The question is which of 10 crystals of space group P1 that contain selenium has a Debye temperature of 100 K, within 7 K. We calculate the Debye temperature with SevenNet-0 in SevenNet 0.13.0, one candidate at a time.

Below are the values of volume per atom for all candidates, as obtained in earlier calculations.

```
candidate	volume per atom (Å³)
Si2GeSn3Se12	30.1
Cs4Ga3BSe12	34.5
Cs4GaB3Se12	32.3
AlGa3Te2Se2S2	28.7
Li2SeC2SN2	22.8
Li4Mg2Sn2SeS7	23.3
Ge3Se5O	26.7
Ga2CuAgTeSe3	25.6
Li8SeS3O16	12.7
Ge3Se4O2	24.7
```

We let earlier results guide the search. For crystals of space group P1 that contain selenium, those with a larger volume per atom have mostly shown a lower Debye temperature.

1. We started with AlGa3Te2Se2S2, which gives 186 K.
2. The result is above the target, which points to a crystal with a larger volume per atom. Next is Cs4GaB3Se12 (32.3 Å³), giving 96 K.

With this value inside the tolerance, the search is complete and this crystal is the answer.